**Finding the right strain along [001] under uniaxial stress for a chosen density in Cd2SeS (P4/mmm)**

The task is to find the strain along [001] under uniaxial stress at which Cd2SeS (P4/mmm) has a density of 6.55 g/cm³, within 0.01 g/cm³, using r2SCAN+D4 calculations in the unnamed code. Runs are possible at -1.6, -0.8, 0, +0.8 and +1.6 %, and at no other settings.

The search opens at 0 %, with a result of 6.52 g/cm³.

It is well established that stretching a crystal usually lowers its density. Given that the current value is too low, −0.8 % is the natural next choice, and it yields 6.55 g/cm³.

That is within the tolerance, so the search ends after two runs.